Among 9 crystals of three elements, find one with a volume per atom of 25.4 Å³ (tolerance 0.5 Å³). Calculations: PBE in VASP, one candidate per run.

The table gives the mean atomic mass, known beforehand for all candidates.

\begin{tabular}{lrr}
\hline
candidate & structure & mean atomic mass (u) \\
\hline
Mg3SnO4 & Pm-3m & 32.0 \\
ScAl2P3 & R-3m & 32.0 \\
LiTaO2 & Cmmm & 55.0 \\
Mg2Si3N3 & P3m1 & 21.9 \\
Nb2WSe5 & P3m1 & 95.6 \\
Mg2Si3N & Pmmm & 24.5 \\
KBe4I & P6/mmm & 33.7 \\
CdSb2O4 & P1 & 60.0 \\
InSb2As3 & P3m1 & 97.2 \\
\hline
\end{tabular}

For crystals of three elements, previous calculations show mean atomic mass and volume per atom mostly rising together: a higher mean atomic mass, a larger volume per atom. The choice follows from that. First candidate Mg2Si3N3, result 13.1 Å³. Too low. A higher mean atomic mass should help, so the next candidate is Nb2WSe5, with a mean atomic mass of 95.6 u. It gives 22.0 Å³. Fell short. Next, InSb2As3, whose mean atomic mass is higher at 97.2 u, gives 27.2 Å³. Result: nothing found. To reach 25.4 Å³, the crystal would need a mean atomic mass in the range 95.6 u to 97.2 u, judging by the runs so far and the search rule. None of the candidates not yet tried lies there. The closest was InSb2As3, with 27.2 Å³.